## Screening crystals of space group Pm by minimum direct gap

The task is to find, among 13 crystals of space group Pm, one with a minimum direct gap of 3.20 eV, to within 0.10 eV. Each candidate needs its own mBJ calculation in VASP. All calculations use geometries relaxed beforehand with PBE. Here is the known mean atomic mass of each candidate.

```
candidate    mean atomic mass (u)
HfSi2Ge3N8                     40
Si2Ge3SnN8                     36
AlGa3In4N8                     50
ZrSi2GeO8                      29
Mg3Zn4CdSe8                    67
Si5GeN8                        23
ZnCd5Se5S                      88
GaIn3As4                       89
GaIn5P6                        69
AlGa2InAs4                     73
Cu2H2SO                        30
Si4GeSnN8                      30
MgZn2CdTe4                     97
```

Earlier results for crystals of space group Pm show that a higher mean atomic mass mostly goes with a smaller minimum direct gap. We use this to choose the next candidate.

For Mg3Zn4CdSe8, the first candidate, you obtain 2.82 eV.

Since the value falls short of the target, AlGa3In4N8 comes next, with a lower mean atomic mass of 50 u. It gives 1.41 eV.

The rule of thumb fails for AlGa3In4N8, whose result lies further from the target. Other factors besides the mean atomic mass matter, and the search continues. To raise the value, you take Si5GeN8, with a lower mean atomic mass (23 u), and obtain 5.17 eV.

A straight line through the two latest results reaches the target at a mean atomic mass of about 37 u. The best match left is Si2Ge3SnN8 (36 u), and it yields 3.27 eV.

That matches the target of 3.20 eV, and the search ends after four runs.